## Screening crystals of space group P-6m2 by mean nearest-neighbour distance

We look for a crystal with a mean nearest-neighbour distance of 2.571 Å, within 0.030 Å. There are 14 crystals of space group P-6m2 to choose from. Each candidate is calculated on its own, with r2SCAN in the unnamed code.

The table below lists the known mean atomic mass of each candidate.

| candidate | mean atomic mass (u) |
|---|---|
| W6MoN7 | 92.6 |
| BaPtSb | 151.4 |
| NbVC2 | 42.0 |
| K2ZnCdP2 | 53.0 |
| Al4AsPS3 | 34.4 |
| Ta2AsP | 116.9 |
| K2ZnCdAs2 | 67.6 |
| K2ZnCdSb2 | 83.3 |
| LaPtSb | 151.9 |
| MgAg7 | 97.4 |
| Be3In | 35.5 |
| ScZnSi | 46.1 |
| NiCu3 | 62.3 |
| Ti4AlSiN2 | 34.3 |

Earlier results for crystals of space group P-6m2 show a pattern. Those with a higher mean atomic mass mostly have a larger mean nearest-neighbour distance. This guides our choice. The search begins with MgAg7, which gives 2.905 Å. Too high. We move to a lower mean atomic mass and choose K2ZnCdP2, whose mean atomic mass is 53.0 u. The result is 2.798 Å. The value is above the target. So the next crystal should have a lower mean atomic mass. Ti4AlSiN2 has 34.3 u, and it gives 2.242 Å. A straight line through the last two results reaches the target at a mean atomic mass of about 45.4 u. The nearest remaining candidate is ScZnSi, with 46.1 u. We get 2.559 Å. ScZnSi meets the target with 2.559 Å. We needed four runs in total.